Band gap of SiGe5N8 (I-4) as a function of biaxial strain in the (001) plane

For SiGe5N8 (I-4), the biaxial strain in the (001) plane is sought that gives a band gap of 2.27 eV, with a tolerance of 0.04 eV. All runs use LDA in GPAW 26.7.0. Structural relaxation preceded these calculations and was done with PBE. Only the settings -3, -1.5, 0, +1.5 and +3 % are available for the calculations.

At -1.5 % the first result is 2.11 eV.

Too low. To learn which direction raises it, the next run is at -3 %, which gives 2.25 eV. The value is within the tolerance, which ends the search after two runs.